We look for the biaxial strain in the (001) plane at which NbVO5 (Pm) has a mean nearest-neighbour distance of 1.8415 Å, within 0.0004 Å, using PET-OMat-S+D3(BJ) calculations in UPET. Calculations are available only at the following settings: -0.8, 0, +0.8 and +1.6 %.

Starting at 0 %, the run gives 1.8452 Å. So far the result is too high. It is known that stretching a crystal usually moves its atoms apart. The search therefore continues with -0.8 % and obtains 1.8414 Å. With this value inside the tolerance, no further runs are needed.